Finding the number of layers that gives SnSeS (P2/m) a chosen band gap

The question is which number of layers gives SnSeS (P2/m) a band gap of 0.783 eV, with a tolerance of 0.001 eV. Runs with PBE+D3(BJ) in the unnamed code settle it. The calculations cover only the settings 1, 2, 3 and 5 layers.

We begin at 5 layers and obtain 0.749 eV. With the first run at the outermost setting and its value too low, all remaining settings lie on a single side. The calculation therefore continues with 2 layers, which yields 0.785 eV. The runs at 2 layers and 5 layers lie on either side of the target, so 3 layers, between them, comes next. It returns 0.783 eV. The result is close enough to the target of 0.783 eV, so no further run is needed.